I want to find which of 10 crystals that contain molybdenum has a degree of spin polarisation near the Fermi level of 41 %, within 2 %. I calculate the degree of spin polarisation near the Fermi level for one candidate at a time with PW91 in FLEUR MaX-R8.1. Before these runs, the structures were relaxed with PBEsol.

Known beforehand for all candidates: the mean atomic mass, as follows.

| candidate | mean atomic mass (u) |
|---|---|
| MnMo (Cmmm) | 75 |
| In2Fe3Mo3 (R-3m) | 86 |
| Al2Fe3Mo3 (R-3m) | 64 |
| AlCo2Mo (Heusler) | 60 |
| Ga2Fe3Mo3 (R-3m) | 74 |
| Ba2ZrMoO6 (Fm-3m) | 56 |
| MoO2 (I4_1/amd) | 43 |
| MoO2 (rutile) | 43 |
| CoNi2Mo2 (I4mm) | 74 |
| CoMo (WC type) | 77 |

Previous results for crystals that contain molybdenum link a higher mean atomic mass with a lower degree of spin polarisation near the Fermi level in most cases, and I choose the next candidate with that in mind.

For MoO2 (I4_1/amd), the first candidate, the result is 62 %.

That is too high, so next is a crystal with a higher mean atomic mass: AlCo2Mo, at 60 u. It gives 42 %.

Good enough: this crystal meets the target, and it took two runs.